Among 9 films that contain nickel, the target is a maximum atomic spin moment of 0.78 μB to within 0.09 μB. Calculations use LDA in Quantum ESPRESSO and treat one candidate at a time. Lattice parameters and atomic positions were fixed at the values from a PBE relaxation.

The candidates and their densities of states near the Fermi level, as obtained in earlier calculations, are as follows.

```
candidate        crystal structure                     film  DOS within 0.2 eV of the Fermi level (states/eV per atom)
MnNiP(010)                    Pnma                    6.9 Å                                                      0.867
NiPt(110)                   P4/mmm                    9.6 Å                                                      1.700
Ni2Pt3(001)                      –  10 Å, Ni at the surface                                                      1.737
FeNi3(111)              Cu3Au type                   10.2 Å                                                      0.903
MnNi2Si(110)                     –   8 Å, Mn at the surface                                                      0.614
FeNi2(110)                  I4/mmm                    8.9 Å                                                      1.025
Co2Ni3H5(001)                    –   9 Å, Co at the surface                                                      0.836
Ni2Pd(11-20)                     –   8 Å, Pd at the surface                                                      1.966
MnFeNi4Si2(110)                  –   8 Å, Fe at the surface                                                      0.908
```

For films that contain nickel, earlier results indicate that the maximum atomic spin moment is mostly smaller where the density of states near the Fermi level is higher. The choice of candidates follows this trend.

The search begins with MnNi2Si(110), which gives 3.55 μB.

Too high. Next is Ni2Pt3(001), whose density of states near the Fermi level is higher at 1.737 states/eV per atom. Result: 0.92 μB.

Above target, so the search moves to Ni2Pd(11-20), with a higher density of states near the Fermi level (1.966 states/eV per atom), and obtains 0.83 μB.

This crystal meets the target of 0.78 μB, and the search stops here.